The search covers 10 crystals that contain zirconium, with a target refractive index of 2.091 and a tolerance of 0.020. The refractive index of one candidate at a time is calculated with PBEsol in VASP. Previously calculated values of band gap are as follows.

| candidate | structure | band gap (eV) |
|---|---|---|
| ZrHf2SnO8 | P1 | 3.381 |
| Sr2ZrPdO6 | Fm-3m | 1.372 |
| ZrGePb2O6 | Amm2 | 2.394 |
| BaSrZrTiO6 | F-43m | 2.356 |
| ZrHfGe2O8 | I-4m2 | 4.228 |
| CaZrSeO2 | P4/mmm | 1.827 |
| BaSrZr2O6 | P4/mmm | 3.194 |
| ZrSi2GeO8 | P-1 | 2.530 |
| Li4ZrTiO6 | C2 | 2.951 |
| ZrGeO4 | Cmmm | 1.345 |

Among crystals that contain zirconium, those with a larger band gap have mostly had a lower refractive index in earlier results, and the search uses this as a guide. First, ZrHf2SnO8 is calculated. Its refractive index is 2.223. The result is too high. The next candidate, ZrHfGe2O8, has a larger band gap (4.228 eV) and gives 2.101. The result agrees with the target of 2.091 within the tolerance. The search ends with this crystal.